### Finding the biaxial strain in the (0001) plane that gives ZrSi2N4 (R3m) a wanted electronic permittivity

Question: at what biaxial strain in the (0001) plane is the electronic permittivity of ZrSi2N4 (R3m) equal to 7.63, within 0.01? Method: PBEsol calculations with the unnamed code. Only the settings 0, +1.2, +2.4 and +3.6 % are available for runs.

Start with 0 %: the result is 7.96. The first result, taken at an end of the range, was too high. That leaves settings on one side only, so we go on with +1.2 %, which yields 7.87. From the last two runs, a linear estimate puts the target at about +4.4 %. At +3.6 %, the nearest available setting, the result is 7.63. The result is within the tolerance, so no more runs are needed. The search took three runs.